Which of these 15 crystals of space group R-3m has a formation energy of -1.41 eV/atom, within 0.06 eV/atom? We calculate the formation energy one candidate at a time with r2SCAN in VASP.

Earlier calculations give the mean nearest-neighbour distance of each candidate. The table below lists them.

| candidate | mean nearest-neighbour distance (Å) |
|---|---|
| NiPdSi4 | 2.37 |
| LiAgCl2 | 2.63 |
| Ta5W2C7 | 2.21 |
| MnPdO2 | 2.00 |
| NbMo3 | 2.76 |
| In4Br7 | 2.74 |
| ZrNbC2 | 2.28 |
| AgBiTe2 | 3.06 |
| Zn4SnS5 | 2.57 |
| AlNi | 2.48 |
| InAuO2 | 2.09 |
| BaNi4O8 | 1.95 |
| YScAl2N4 | 2.16 |
| MgCdSe2 | 2.77 |
| Li3Fe3PdO8 | 2.04 |

The choice follows a trend seen for crystals of space group R-3m. Earlier results show that a larger mean nearest-neighbour distance mostly comes with a higher formation energy.

First up is Ta5W2C7, which gives -0.44 eV/atom.

That is too high, so the next pick has a smaller mean nearest-neighbour distance: BaNi4O8, at 1.95 Å. It gives -1.39 eV/atom.

That matches the target -1.41 eV/atom within the tolerance, so this is the crystal we wanted.